For InNi3Cu3Bi (Pm), which biaxial strain in the (001) plane gives a volume per atom of 13.48 Å³, within 0.01 Å³? I find out by running LDA calculations in CP2K 2026.2. You can choose among -0.5, 0, +0.5 and +1 %, since these are the settings at which runs can be done.

At 0 %, the first result is 13.36 Å³. The value so far is too low. Since stretching a crystal usually gives it more volume, I know which side to search on, and I try +0.5 % next. It gives 13.42 Å³. According to a linear estimate from the last two runs, about +1.00 % should hit the target. The nearest available choice is +1 %. It yields 13.48 Å³. That is within the tolerance, which ends the search.